The question was at which strain along [0001] under uniaxial stress the static permittivity of Al3GaS6 (R3) would come to 18.77, with a tolerance of 0.06. Calculations with PBE in the unnamed code were used to answer it. The available settings were 0, +0.75, +1.5 and +2.25 %, and no runs were made at other values.

The first run, at +2.25 %, gave 19.62. The opening run sat at one end of the range of settings, and its result was too high. That left settings on one side only, and the run at +0.75 % that followed gave 18.91.

That moved toward the target without reaching it, and we continued to 0 %, which gave 18.61. No setting met the requirement. The neighbouring settings 0 % and +0.75 % gave results on either side of 18.77, and both were outside the tolerance. +0.75 % came closest, at 18.91, and linear interpolation placed the target at roughly +0.40 %.